Which strain along [11-20] under uniaxial stress gives GaInCuO4 (R3m) a transverse strain of 0.4 %, to within 0.1 %? This is determined by calculations with PET-OMat-S in UPET 0.3.1. The choice of setting is restricted to -1.5, -0.75, +0.75 and +1.5 %.

The first run, at -1.5 %, gives 0.6 %. A crystal that is stretched in one direction usually shrinks across it. With the value too high, +0.75 % is the next setting, and it yields -0.3 %. The last two results, joined by a straight line, reach the target at about -1.00 %. At -0.75 %, the nearest available setting, the result is 0.3 %. This matches the target within tolerance. Three runs in total.